Using r2SCAN in GPAW, we searched for the strain along [001] under uniaxial stress that brings the density of AgTe2Se (I4/mmm) to 7.219 g/cm³, with a tolerance of 0.007 g/cm³. Our runs are restricted to -4.5, -3, -1.5 and 0 %, which means any answer must come from among these points.

Our starting point was 0 %, where the calculation gave 7.125 g/cm³. The value obtained so far was too low, and since stretching a crystal usually lowers its density, the search moved to −1.5 %, which gave 7.168 g/cm³.

From a linear estimate based on the last two runs we expected the target at about −3.3 %, so we ran at −3 %, the closest setting available, and obtained 7.196 g/cm³. Following a straight line through the previous two results, we expected to meet the target at about −4.2 %. The closest available setting, −4.5 %, gave 7.233 g/cm³. The search ended without a setting that meets the tolerance. The target of 7.219 g/cm³ lies between the results for the neighbouring settings −4.5 % and −3 %, but neither comes close enough, and the nearer of the two is −4.5 % with 7.233 g/cm³. A straight line between the two results reaches the target at about −3.9 %.

For reference, every run mentioned above is collected in the following table in the order it was carried out.

| strain (%) | density (g/cm³) |
|---|---|
| 0 | 7.125 |
| −1.5 | 7.168 |
| −3 | 7.196 |
| −4.5 | 7.233 |